We search for the share of Ga replaced by Sc that gives Al2Ga3InN6 (Cm) a mean nearest-neighbour distance of 1.973 Å within 0.002 Å. The mean nearest-neighbour distance is calculated with PBE in the unnamed plane-wave code. Only the settings 0, 33.3, 66.7 and 100 % are available for calculation.

Run 1 is at 100 % and gives 1.990 Å. At the starting setting, which lies at one end of the range, the value came out too high. All remaining candidates lie on one side of this setting. Of these, 66.7 % was run next. Its result is 1.974 Å. This is within the tolerance. The search is complete.